It is to be found which of 12 crystals that contain arsenic reaches a mean nearest-neighbour distance of 2.4286 Å to within 0.0200 Å. For this, LDA calculations in the unnamed code are run on one candidate at a time.

Known values of the mean atomic mass are available for every candidate, as listed here.

```
candidate,structure,mean atomic mass (u)
Ga5Sb4As,P4/mmm,91
AlGa3B2Sb5As,Cm,78
Ta2AsP,Imm2,117
Ga5AsP2N2,R3m,51
Ga2AsP,Ima2,61
GaAlAs2,P3m1,62
Al5GaAs3P2N,Cm,42
PdGeAs,half-Heusler,85
AlAs,wurtzite,51
TiAs,NiAs type,61
GaAsTeSe2,R3m,86
Nb4AsP3,Cm,67
```

In choosing candidates, use is made of earlier results for crystals that contain arsenic, in which a larger mean nearest-neighbour distance was mostly found where the mean atomic mass was higher.

A first calculation was made for Ga5Sb4As, giving 2.9417 Å. That is too high, so the next candidate should have a lower mean atomic mass: Al5GaAs3P2N, with a mean atomic mass of 42 u. It gives 2.2165 Å. The value is too low. The search moves to a higher mean atomic mass. For GaAlAs2, with 62 u, the result is 2.4292 Å. The target of 2.4286 Å is met by this crystal, so the search is ended here.